The task is to find the strain along [0001] under uniaxial stress at which NaNbO3 (R3c) has a minimum direct gap of 2.81 eV, to within 0.01 eV. The calculations use PBE in VASP. Our choice is restricted to -1.5, -0.75, 0, +0.75 and +1.5 %, because these are the only settings at which a run can be done.

Our first calculation is at 0 %. It gives 2.84 eV.

Since the result is too high and one run gives no direction, we add a run at +1.5 %. It gives 2.90 eV.

From the last two runs, a straight line suggests −0.75 %. We take the nearest available setting, −0.75 %, and obtain 2.81 eV.

That is within the tolerance, and the search ends here.